### Setting the mean nearest-neighbour distance of Sc4ZnGa2Ru (R-3m) through the strain along [0001] under uniaxial stress

The mean nearest-neighbour distance of Sc4ZnGa2Ru (R-3m) should reach 2.73 Å, within 0.01 Å. The strain along [0001] under uniaxial stress needed for this is found from PBEsol calculations in GPAW. Calculations are available only at the following settings: -2.25, -1.5, -0.75 and 0 %.

Starting at 0 %, the value comes out as 2.79 Å. It is known that stretching a crystal usually moves its atoms apart. As the value is too high, the search moves to -0.75 % and obtains 2.78 Å. Moving further in the same direction, the run at -1.5 % gives 2.75 Å. A straight line through the last two runs reaches the target at about -2.00 %. The nearest available setting, -2.25 %, gives 2.73 Å. The result meets the target of 2.73 Å within the tolerance, so no further run is needed. The search took four runs.